# Adjusting the share of Se replaced by S to reach a target lattice parameter a in Mg5TeSe4 (I4/m)

I looked for the share of Se replaced by S at which Mg5TeSe4 (I4/m) has a lattice parameter a of 8.436 Å, allowing 0.020 Å either way, using PET-OMAD-S in UPET. Runs are possible only at the following settings: 0, 25, 50, 75 and 100 %.

At 0 %, the first calculation gave 8.760 Å. With the extreme setting of the first run giving too high a result, every remaining candidate lay on a single side of it. Of these, 50 % was tried next, and the calculation returned 8.598 Å. The value moved toward the target without reaching it. Continuing in the same direction, the run at 75 % gave 8.514 Å. Drawing a straight line through the last two results, one arrives at about 98 %. The closest setting available is 100 %, and it gave 8.424 Å. As this is within the tolerance, no further runs were needed. The search took four runs in total.